The goal is a crystal with a band gap of 0.986 eV, within 0.060 eV, from a pool of 9 sheets that contain selenium. Calculations with r2SCAN+D3(BJ), run in GPAW, check the candidates one by one.

The following table lists the mean nearest-neighbour distance of the candidates, known from earlier calculations.

<table>
<tr><th>candidate</th><th>form</th><th>mean nearest-neighbour distance (Å)</th></tr>
<tr><td>HfSeS</td><td>parallel, Se over S</td><td>2.58</td></tr>
<tr><td>GeSn3Se8</td><td>single layer</td><td>2.64</td></tr>
<tr><td>Ga2TeSe</td><td>parallel, Se over a hollow</td><td>2.50</td></tr>
<tr><td>Ga2SeS</td><td>single layer</td><td>2.40</td></tr>
<tr><td>Ga3InSe4</td><td>single layer</td><td>2.48</td></tr>
<tr><td>SnSeS</td><td>parallel, Se over S</td><td>2.62</td></tr>
<tr><td>PtSe2</td><td>single layer</td><td>2.51</td></tr>
<tr><td>Bi2Se3</td><td>single layer</td><td>2.89</td></tr>
<tr><td>TaPtTe2Se2</td><td>2 layers</td><td>2.58</td></tr>
</table>

Earlier results for sheets that contain selenium show that those with a larger mean nearest-neighbour distance mostly have a smaller band gap. This guides the choice of the next candidate.

The search starts with PtSe2, whose band gap turns out to be 1.544 eV. The result lies above the target. We move to a crystal with a larger mean nearest-neighbour distance, SnSeS (2.62 Å), and get 0.995 eV. This crystal meets the target, and the search stops here.